The task is to find the pressure at which YMgScO4 (Aem2) has a density of 4.555 g/cm³, to within 0.020 g/cm³. Each run uses PBE in the unnamed code. Runs can only be done at 0, 3, 6 and 12 GPa. Nothing in between is available.

We start at 3 GPa and obtain 4.428 g/cm³. We know that pressure raises the density. With the value so far too low, the next setting to try is 12 GPa. It gives 4.749 g/cm³.

A straight line through the two latest runs crosses the target at about 6.6 GPa. The run at 6 GPa, nearest to this, gives 4.549 g/cm³. This meets the tolerance, which ends the search after three runs.